The question considered here is the pressure at which Na3ScI6 (Fm-3m) attains a mean nearest-neighbour distance of 2.962 Å, with a tolerance of 0.009 Å. Calculations with PET-MAD-S 1.6, carried out in UPET, are used to answer it. Calculations are available only at 0, 1.5, 3, 4.5 and 6 GPa.

At 0 GPa, the starting point, the calculation gives 3.145 Å. So far the result is too high. It is known that pressure usually brings the atoms closer together. The search therefore moves to 1.5 GPa, and the result there is 3.081 Å. The last two results, joined by a straight line, point to about 4.3 GPa. The nearest available setting is used, at 4.5 GPa, and gives 2.996 Å. A linear estimate from the last two runs places the target at about 5.7 GPa. The run is made at 6 GPa, the nearest available setting, and gives 2.965 Å. The value is thus close enough to the target of 2.962 Å, and the search concludes.